The mean nearest-neighbour distance of Si3Sn (P3m1) is to be brought to 2.4003 Å, with a tolerance of 0.0010 Å, by varying the biaxial strain in the (0001) plane. All values are obtained from PBEsol calculations in Quantum ESPRESSO 7.5. It is assumed that runs are possible at -2.4, -1.6, -0.8 and 0 % and at no other settings.

A starting value of 2.4153 Å is obtained at 0 %. The next setting is fixed by the observation that stretching a crystal usually moves its atoms apart. As the present value is too high, the run is made at -0.8 %. It gives 2.4076 Å.

From a linear estimate based on the last two results, the target should be reached near -1.56 %. The run is therefore made at -1.6 %, the closest setting available, and 2.4001 Å is obtained. Since this lies within the tolerance, no further run is needed.